The question here is at which biaxial strain in the (0001) plane the minimum direct gap of MgZn2O3 (P-3m1) reaches 1.887 eV, to within 0.010 eV. We answer it with PBE+D3(BJ) calculations in Quantum ESPRESSO 7.5. Only the settings 0, +1.5, +3 and +4.5 % are available for runs.

At 0 %, the first value obtained is 1.972 eV. With the first run at the end of the available range and its result too high, the search can only move one way. Next is +3 %, which gives 1.800 eV.

On a straight line through the two most recent points, the target would be met at about +1.5 %. The closest available setting, +1.5 %, gives 1.890 eV. That is within the tolerance, and the search is complete.